# Biaxial strain in the (10-10) plane as a route to a target density in MnCdAsCl (R3m)

Calculations with PET-OMat-S in UPET 0.3.1 are used to find at which biaxial strain in the (10-10) plane the density of MnCdAsCl (R3m) comes to 4.19 g/cm³, within 0.01 g/cm³. Runs could be performed at -2, -1, 0, +1 and +2 % and at no other settings.

A first calculation at −2 % gives 4.23 g/cm³. The value so far was too high. Since stretching a crystal usually lowers its density, the next run moved to −1 %, which gave 4.19 g/cm³. That result is within the tolerance, and no further runs were needed.